Finding the strain along [001] under uniaxial stress that gives LaFeSi (P4/nmm) a chosen volume per atom

We seek the strain along [001] under uniaxial stress at which LaFeSi (P4/nmm) has a volume per atom of 19.171 Å³, to within 0.030 Å³, and determine it with PBEsol calculations in the unnamed plane-wave code. Calculations are available only at the following settings: -4.5, -3, -1.5 and 0 %.

A first calculation at -4.5 % yields 18.564 Å³. It helps here to recall that stretching a crystal usually gives it more volume. The value obtained so far is too low, so the next run uses -3 %, on the side this indicates, and yields 18.756 Å³.

A straight line through the last two runs reaches the target at about +0.2 %. The nearest setting available is 0 %, which gives 19.161 Å³. With this result inside the tolerance, the search is complete. It took three runs.